**The minimum direct gap of BN (P6_3/mmc) as a function of the biaxial strain in the (0001) plane**

A search was made for the biaxial strain in the (0001) plane at which the minimum direct gap of BN (P6_3/mmc) equals 5.786 eV to within 0.010 eV, using sX-LDA as implemented in VASP. All calculations start from geometries that had been relaxed with r2SCAN+rVV10. Only the settings -3, -2, -1 and 0 % can be examined, as the runs are restricted to these values.

A first run at 0 % produces 5.624 eV. With the first run placed at one end of the range of settings and its result too low, the remaining candidates all lay on one side, and the following run, at −1 %, gave 5.704 eV. A straight line through the last two results reaches the target at about −2.0 %. The nearest available setting is −2 %, which gives 5.783 eV. This is close enough to the target of 5.786 eV, and the search ended after three runs.